Goal: find, among 14 crystals that contain selenium, a crystal with a band gap of 1.449 eV, within 0.060 eV. We run PBEsol in Quantum ESPRESSO on one candidate at a time. From earlier calculations we already know the formation energy for every candidate. The table lists them.

```
candidate             formation energy (eV/atom)
RbHfCu3Se4 (P-43m)                       -0.5369
CsMgAgSe2 (P-4m2)                        -0.4085
ZnPbSe2 (P6_3mc)                         -0.4271
CdPb3Se3S (R3m)                          -0.5242
Cd3HgTe3Se (R3m)                         -0.3304
Zn2SeS (P-6m2)                           -0.4481
MnCr3Se4 (P2/m)                          -0.2682
Y2Se2S (P-6m2)                           -1.7031
Zn2SeS (F-43m)                           -0.7322
ZnSeO3 (Pnma)                            -1.1089
HgCdSe2 (R3m)                            -0.3721
Hg3Pb2SeS4 (Imm2)                        -0.2084
Ag4SnSe2S2 (P-42_1m)                     -0.0459
La2TiFeSe6 (Fm-3m)                       -1.1060
```

For crystals that contain selenium, a higher formation energy has mostly gone with a smaller band gap in earlier results, so that's a useful guide here.

1. First up is Zn2SeS (P-6m2): 0.000 eV.
2. This is too low. A crystal with a lower formation energy is next. This is ZnSeO3, with a formation energy of -1.1089 eV/atom. It gives 3.537 eV.
3. A linear estimate from the last two runs points to a formation energy of around -0.7188 eV/atom. So next is Zn2SeS (F-43m), at -0.7322 eV/atom, and the result is 1.466 eV.

That matches the target of 1.449 eV within the tolerance, so this crystal is the one we wanted.